Among 11 crystals that contain indium, I searched for one with a maximum zone-centre phonon frequency without LO shift of 426 cm⁻¹, to within 10 cm⁻¹, calculating candidates one by one with r2SCAN+D4 in VASP. Below is the mean nearest-neighbour distance of each candidate, taken from earlier calculations.

| candidate | structure | mean nearest-neighbour distance (Å) |
|---|---|---|
| InAs | wurtzite | 2.63 |
| InN | zinc blende | 2.16 |
| InB3Sb4 | P-43m | 2.40 |
| AlInP2 | P3m1 | 2.41 |
| InAs | zinc blende | 2.64 |
| GaInSb2 | P3m1 | 2.70 |
| GaInAs2 | P-4m2 | 2.51 |
| In2AsP | P-4m2 | 2.58 |
| InP | wurtzite | 2.55 |
| GaInSb2 | P-4m2 | 2.71 |
| In2AsP | P3m1 | 2.57 |

The choice is guided by earlier results for crystals that contain indium, where a larger mean nearest-neighbour distance has mostly come with a lower maximum zone-centre phonon frequency without LO shift.

My first calculation is for In2AsP (P-4m2). The result is 302 cm⁻¹. To bring the value up I go to a smaller mean nearest-neighbour distance: InB3Sb4 at 2.40 Å gives 523 cm⁻¹. Going by a straight line through the last two results, the target lies near a mean nearest-neighbour distance of 2.48 Å. The closest remaining candidate is GaInAs2, at 2.51 Å, which gives 258 cm⁻¹. The last two results define a straight line that reaches the target at a mean nearest-neighbour distance of about 2.44 Å. Of the candidates not yet calculated, AlInP2 (2.41 Å) is closest, and its result is 424 cm⁻¹. This is the crystal I was looking for.